The 12 crystals that contain sulfur are searched for a band gap of 2.4 eV, within 0.1 eV, by calculating one candidate at a time with LDA+SOC in GPAW. The crystal structures were relaxed beforehand with r2SCAN+D3(BJ).

Already known for all candidates is the mean atomic mass:

```
candidate         mean atomic mass (u)
TaMoTe2S2 (P3m1)                 99.37
Na2S (rutile)                    26.01
SO2 (Aea2)                       21.35
W2TeS3 (Pmc2_1)                  98.58
TaNbTe2S2 (P3m1)                 98.86
HfS2 (CdI2 type)                 80.87
In2S3 (R-3m)                     65.16
Ga2TeS (R3m)                     74.78
HfSnS4 (P3m1)                    70.91
HfTiS4 (P3m1)                    59.10
WS2 (R3m)                        82.65
H2S (P4_2nm)                     11.36
```

Among crystals that contain sulfur, those with a higher mean atomic mass have mostly had a smaller band gap in earlier results, and the choice of candidates follows this.

1. In2S3 comes first and gives 0.5 eV.
2. Too low, hence a lower mean atomic mass. H2S, at 11.36 u, gives 4.2 eV.
3. Too high. Next is HfTiS4, whose mean atomic mass is higher at 59.10 u, giving 0.3 eV.
4. The last two results, joined by a straight line, reach the target at a mean atomic mass of about 33.39 u. Of the remaining crystals, Na2S with 26.01 u is closest. It gives 1.8 eV.
5. A linear estimate from the last two results places the target near a mean atomic mass of 12.77 u. The closest remaining candidate is SO2, at 21.35 u, giving 2.5 eV.

With the result inside the tolerance of the target, this crystal is the one sought. The search took five runs.